# Tuning the band gap of Na2Li3F5 (I4/mmm) through the biaxial strain in the (001) plane

Which biaxial strain in the (001) plane brings the band gap of Na2Li3F5 (I4/mmm) to 6.897 eV, give or take 0.040 eV? The answer comes from PW91 calculations in VASP. Before these calculations, the crystal structures had been relaxed with PBEsol. No values are stored for settings other than -3, -1.5, 0, +1.5 and +3 %.

The search opens with a run at 0 %, which gives 7.085 eV.

This is too high, and one run does not show which way to go, so a second run follows at -3 %. It gives 7.449 eV.

A straight line through the last two runs reaches the target at about +1.5 %. The nearest available setting is +1.5 %, which gives 6.907 eV.

That result is close enough to 6.897 eV, and the search stops after three runs.